### Selecting from crystals that contain arsenic on the basis of band gap

Among 10 crystals that contain arsenic, the aim is to find one with a band gap of 0.63 eV, within 0.05 eV, by calculating the band gap with r2SCAN+rVV10 in VASP 6.6.1 for one candidate after another. Before these calculations, the structures were relaxed with another method, r2SCAN. For every candidate the mean atomic mass is already known, as listed below.

| candidate | structure | mean atomic mass (u) |
|---|---|---|
| GaCdPd10As2 | Pmmm | 99.73 |
| In3AgSbAsSe2 | Pmm2 | 100.87 |
| In4As3P | Cm | 89.38 |
| TaNbAsP | Cm | 94.94 |
| GaAlAs2 | R3m | 61.64 |
| Al2Ga3Sb4As | Cm | 82.51 |
| Al10GaInAs12 | Amm2 | 56.39 |
| GaPt6As | P4/mmm | 164.39 |
| In3AsP2 | I-4m2 | 80.22 |
| NbAs2 | C2/m | 80.92 |

Earlier results for crystals that contain arsenic show that those with a higher mean atomic mass mostly have a smaller band gap, which guides the choice among these candidates. First comes In4As3P, with a band gap of 0.28 eV. With the result below the target, In3AsP2 is chosen for its lower mean atomic mass of 80.22 u. It gives 0.66 eV. Since this is within the tolerance of the target value, this crystal is the one that was looked for, found after two runs.